Crystals that contain vanadium and the search for a wanted Young's modulus

Which of 13 crystals that contain vanadium has a Young's modulus of 176.46 GPa, within 10.00 GPa? We calculate the Young's modulus with PET-OMat-S in UPET, one candidate at a time. The starting point is the formation energy of each candidate, which earlier calculations supply as follows.

```
candidate  structure  formation energy (eV/atom)
Sc2V2CoCu     P4/mmm                     -0.0002
Nb2VB3        I4/mmm                     -0.4837
HfV5N6         P-6m2                     -1.1355
TaVRh2        P4/mmm                     -0.4126
TiVSi4          F222                     -0.5167
HfTiVN3        P-3m1                     -1.5101
ZrVCo6Ge5      P-6m2                     -0.2973
Nb2VCN2         Amm2                     -0.8370
V4MoAs4C        P3m1                     -0.3028
Zr2VCN2         P3m1                     -1.2822
TiNbVSi6          P2                     -0.5068
V3MoC2         P-3m1                     -0.4284
NbVN2           Fdd2                     -1.1287
```

The choice of the next candidate follows a trend seen in earlier results for crystals that contain vanadium: a higher formation energy mostly comes with a lower Young's modulus.

1. For NbVN2, our first candidate, the calculation yields 536.82 GPa.
2. Since the result exceeds the target, the next candidate has a higher formation energy. We take Sc2V2CoCu (-0.0002 eV/atom) and find 108.89 GPa.
3. The last two results, joined by a straight line, point to a formation energy of about -0.1784 eV/atom. Of the candidates left, ZrVCo6Ge5 (-0.2973 eV/atom) comes closest, and its calculation returns 223.19 GPa.

This search does not reach its target of 176.46 GPa. After three runs, the results and the guiding rule confine the formation energy of the wanted crystal to values between -0.2973 eV/atom and -0.0002 eV/atom, a range that no untried candidate occupies. The value nearest to it is 223.19 GPa, obtained for ZrVCo6Ge5.